Matching a wanted minimum direct gap among crystals of three elements

Which of 15 crystals of three elements has a minimum direct gap of 1.34 eV, give or take 0.09 eV? To answer this, we calculate the minimum direct gap of one candidate after another, using G0W0@PBEsol in VASP. The structures entering these calculations come from an earlier relaxation with PBE+D3(BJ).

The mean atomic mass of every candidate is known in advance and is given in the following table.

| candidate | mean atomic mass (u) |
|---|---|
| Mg2AsI (R3m) | 62.61 |
| SnSO (P-4m2) | 55.59 |
| Hf2SnSe6 (P-3m1) | 105.50 |
| Ga4Se3S (P3m1) | 68.48 |
| In4Se3S (P3m1) | 91.03 |
| CdHgCl4 (P-4m2) | 75.80 |
| SnSeS (C2/m) | 76.58 |
| WMoSe4 (P-6m2) | 99.28 |
| LiAsO3 (R3m) | 25.97 |
| YTeCl (P6_3mc) | 83.99 |
| SiPBr (Ima2) | 46.32 |
| Al4Se3S (P3m1) | 47.11 |
| Zn2AsI (R3m) | 83.15 |
| SnSeS (P-3m1) | 76.58 |
| W2Te3Se (P3m1) | 138.24 |

Among crystals of three elements, earlier results show that the minimum direct gap is mostly smaller when the mean atomic mass is higher, which gives us a sensible order in which to test the candidates.

The first candidate is SiPBr, and the calculation gives 2.25 eV. Too high. A crystal with a higher mean atomic mass should bring us closer, so we try CdHgCl4 with 75.80 u, which gives 3.33 eV. Contrary to the rule of thumb, CdHgCl4 takes us further from the target. Clearly the mean atomic mass does not decide everything, and the search goes on. Because the value is above the target, we look for a higher mean atomic mass and take Hf2SnSe6 (105.50 u). Its result is 1.47 eV. Because the value is above the target, we look for a higher mean atomic mass and take W2Te3Se (138.24 u). Its result is 1.28 eV. The search among the crystals is complete, since this one meets the target of 1.34 eV.